We are looking for a crystal among 15 crystals that contain arsenic whose density is 3.8 g/cm³, to within 0.3 g/cm³. Each candidate is calculated with PBEsol in VASP, one after the other.

The candidates and their known mean atomic mass are listed in the table.

| candidate | mean atomic mass (u) |
|---|---|
| Ta3NbV2AsP5 (Cm) | 80.6 |
| Al2In4As3P3 (Pmm2) | 69.2 |
| IrAs (NiAs type) | 133.6 |
| SrCoAsO2 (P4/mmm) | 50.7 |
| Ga2In2As3P (R3m) | 78.1 |
| NaFeAs2O6 (R3) | 32.5 |
| Al3InAsP3 (Cm) | 45.5 |
| CoAs (wurtzite) | 66.9 |
| BiAsS4 (I4_1/a) | 68.7 |
| TaNbAs2 (P3m1) | 105.9 |
| In6Sb2AsP3 (Cm) | 91.7 |
| Al2Ga2Bi3As (Fmm2) | 111.9 |
| K4CuAs2 (R-3m) | 52.8 |
| In2BAsN2 (Imm2) | 57.2 |
| In8Sb7As (R3) | 115.4 |

We let earlier results guide the search. For crystals that contain arsenic, those with a higher mean atomic mass have mostly shown a higher density. The search begins with TaNbAs2, with a density of 9.7 g/cm³. That is too high, so the next candidate should have a lower mean atomic mass. We chose Al3InAsP3, whose mean atomic mass is 45.5 u, and it gives 3.4 g/cm³. A straight line through the last two results puts the target at a mean atomic mass of about 49.3 u. Of the remaining candidates, SrCoAsO2 (50.7 u) comes nearest, and it gives 5.8 g/cm³. The search has ended without a match. Taken together, the results so far and the rule that guided the search place the wanted crystal at mean atomic mass between 45.5 u and 50.7 u, but none of the untried candidates falls in that range. The nearest result came from Al3InAsP3, at 3.4 g/cm³.